Finding a crystal with a chosen minimum direct gap among crystals that contain tantalum

Among 12 crystals that contain tantalum, we seek one whose minimum direct gap equals 3.811 eV within 0.100 eV, evaluating the candidates one after another with PBEsol in VASP 6.6.1. For each candidate, the formation energy has already been calculated, and these values are collected in the following table.

| candidate | formation energy (eV/atom) |
|---|---|
| LuTaO4 (Pc) | -3.2852 |
| NaTaO3 (P4/mbm) | -2.7228 |
| TaAlPb2O6 (P4/mmm) | -2.3056 |
| YTaO4 (I4_1/amd) | -3.2213 |
| TaRuP (half-Heusler) | -0.5302 |
| Sr2LaTaO6 (Pmm2) | -3.0351 |
| RbTaO3 (C2/m) | -2.6946 |
| Ca2TaGaN4 (P4mm) | -0.9807 |
| YScTa2O8 (C2) | -3.2934 |
| ScTaPb2O6 (P4/mmm) | -2.4139 |
| Ba2TaBiO6 (C2/m) | -2.6271 |
| LuYTa2O8 (P2) | -3.3856 |

Earlier results for crystals that contain tantalum show that those with a higher formation energy mostly have a smaller minimum direct gap, and this guided the choice of candidates.

1. Starting with Ca2TaGaN4, the calculated minimum direct gap is 1.201 eV.
2. This is too low, so a crystal with a lower formation energy comes next: Sr2LaTaO6, whose formation energy is -3.0351 eV/atom. It gives 2.644 eV.
3. Since the result lies below the target, we turn to a crystal with a lower formation energy, namely YScTa2O8 (-3.2934 eV/atom), which yields 3.844 eV.

The search thus ends with this crystal as the one that was sought.